We seek the biaxial strain in the (0001) plane at which AlIn2AsP2 (P3m1) has a mean nearest-neighbour distance of 2.4434 Å, within 0.0020 Å. The answer comes from GFN1-xTB calculations in tblite. Only the settings -3, -1.5, 0, +1.5 and +3 % are available for runs.

The first run, at 0 %, gives 2.4680 Å. A value that is too high calls for a change of setting. Since stretching a crystal usually moves its atoms apart, the change went toward -1.5 %. This gave 2.4564 Å. Drawing a straight line through the last two results gives about -3.2 %. The run at -3 %, the nearest setting, yields 2.4440 Å. This matches the target within the tolerance, so the search ends after three runs.